This section records a search for the pressure at which the change in volume per atom of ZrO2 (fluorite) equals -3.306 % to within 0.200 %. All runs used PBE in VASP. Only the settings 2.5, 5, 7.5 and 10 GPa are open to calculation here.

A first calculation at 5 GPa gives -2.011 %.

That is too high, and one run does not show which way to go, so I made a second run at 10 GPa. It gives -3.829 %.

Taking the last two runs and joining them by a straight line gives about 8.6 GPa for the target. Running 7.5 GPa, the closest available, gives -2.941 %.

I stopped without a setting that matches. The target, -3.306 %, falls between the results at 7.5 GPa and 10 GPa, which are adjacent, and neither is close enough. The nearest result belongs to 7.5 GPa and is -2.941 %. Joining the two results by a straight line, I estimate that -3.306 % would be reached at about 8.5 GPa.